The objective was a band gap of 1.8 eV, within 0.2 eV, from one of 11 crystals that contain indium. Candidates were calculated one after another in VASP with HSEsol. Structural relaxation had been done separately, with LDA. Known values of the mean atomic mass for the candidates are tabulated below.

| candidate | structure | mean atomic mass (u) |
|---|---|---|
| AlIn2Sb3 | P3m1 | 103.65 |
| ScInN2 | P4/mmm | 46.95 |
| ZrHfIn4Si2O14 | Cm | 45.87 |
| InSb | zinc blende | 118.29 |
| In4Sb3P | P-43m | 106.94 |
| In4PN3 | P-43m | 66.53 |
| GaInAsN | P3m1 | 68.37 |
| Al3In2As5 | R3m | 68.52 |
| GaInAg2Te4 | I-4 | 113.84 |
| InCuO2 | P6_3/mmc | 52.59 |
| In2Si2O7 | C2/m | 36.16 |

Previous results for crystals that contain indium had shown that a higher mean atomic mass was mostly accompanied by a smaller band gap, and the next pick was based on this.

The first candidate was In4Sb3P, with a band gap of 0.5 eV. With the result too low, the search moved to a lower mean atomic mass: GaInAsN (68.37 u), which gave 0.0 eV. The result for GaInAsN moved away from the target, contrary to the rule of thumb, so the mean atomic mass was not all that counted. The search continued. Since the value fell short of the target, In2Si2O7 was chosen for its lower mean atomic mass of 36.16 u. The result was 4.9 eV. Drawing a straight line through the last two points gave a mean atomic mass of about 56.54 u. InCuO2, with 52.59 u, was nearest among those left and yielded 1.8 eV. The result met the target of 1.8 eV within the tolerance, so this was the crystal being sought.